# Matching a target electronic permittivity within a set of crystals that contain magnesium

Among 11 crystals that contain magnesium, the goal is an electronic permittivity of 3.47, within 0.10. Candidates are calculated individually with PBE using the unnamed code.

From earlier calculations, the minimum direct gap of each candidate is already known:

```json
[
  {"candidate": "Mg2SnO4", "structure": "spinel", "minimum direct gap (eV)": 1.9},
  {"candidate": "MgZn2Cd2S5", "structure": "R3m", "minimum direct gap (eV)": 1.5},
  {"candidate": "MgSnB2O6", "structure": "R-3", "minimum direct gap (eV)": 3.7},
  {"candidate": "MgCdTe2", "structure": "P-4m2", "minimum direct gap (eV)": 1.4},
  {"candidate": "Mg2SiO4", "structure": "spinel", "minimum direct gap (eV)": 4.8},
  {"candidate": "MgZn2O3", "structure": "P-3m1", "minimum direct gap (eV)": 1.7},
  {"candidate": "MgCdTe2", "structure": "Cm", "minimum direct gap (eV)": 1.4},
  {"candidate": "Mg2ZnCdSe4", "structure": "Pm", "minimum direct gap (eV)": 1.5},
  {"candidate": "SrMgCl4", "structure": "Cmc2_1", "minimum direct gap (eV)": 4.9},
  {"candidate": "Mg2Zn4Se5S", "structure": "P3m1", "minimum direct gap (eV)": 1.5},
  {"candidate": "MgCdSe2", "structure": "P3m1", "minimum direct gap (eV)": 1.3}
]
```

Earlier results for crystals that contain magnesium suggest that a larger minimum direct gap usually goes with a lower electronic permittivity, and we use that to guide the choice.

Starting with Mg2SiO4, the calculated electronic permittivity is 3.09. This is too low. Going to a smaller minimum direct gap leads to Mg2SnO4, at 1.9 eV, which gives 3.91. From a straight line through the two most recent results, the target should sit at a minimum direct gap of about 3.5 eV. The best match left is MgSnB2O6 at 3.7 eV, giving 3.42. So this is the one, and the search ends after three runs.